Which share of Na replaced by K gives NaBr (rock salt) a lattice parameter a of 5.94 Å, within 0.03 Å? Runs with PET-OMAD-S in UPET settle it. The available settings are 0, 25, 50, 75 and 100 %, and no others can be run.

A run at 25 % yields 6.13 Å.
That is too high, and one run does not show which way to go. A second run at 0 % gives 5.93 Å.
Close enough to the target. Search finished after two runs.